The aim is to find the biaxial strain in the (001) plane for which Ni3Cu3Sn2 (Pmm2) has an in-plane stress of -0.8 GPa, with a tolerance of 0.2 GPa. Each run is a calculation with PBE in VASP. Calculations are available only at the following settings: -1, -0.5, +0.5 and +1 %.

The first run, at +0.5 %, gives 0.8 GPa.

At this point the result is too high. It is known that more stretching needs more tensile stress. The search therefore continues with -1 %, and the value becomes -1.7 GPa.

From a linear estimate based on the last two runs, the target should lie at about -0.46 %. Running at -0.5 %, the closest available setting, gives -0.8 GPa.

This is within the tolerance, so the search stops here.

Here are all the runs from this section, in the order they were made.

```
strain (%)  in-plane stress (GPa)
0.5                           0.8
-1                           -1.7
-0.5                         -0.8
```